Calculations with PBE, performed in VASP, are used to determine the pressure at which the minimum direct gap of YScGa2N4 (Cm) equals 1.44 eV to within 0.01 eV. Calculations are available only at the following settings: 0, 3, 6 and 9 GPa.

The search begins at 0 GPa, where the result is 1.30 eV. The first run lay at the limit of the available settings, and its value is too low. Of the settings left, 6 GPa is taken next. The result is 1.40 eV. Drawing a straight line through the two most recent points, one expects the target at roughly 8.4 GPa. The run at 9 GPa, the nearest available setting, gives 1.44 eV. This is within the tolerance around the target, and no further runs are needed. The search required three runs in total.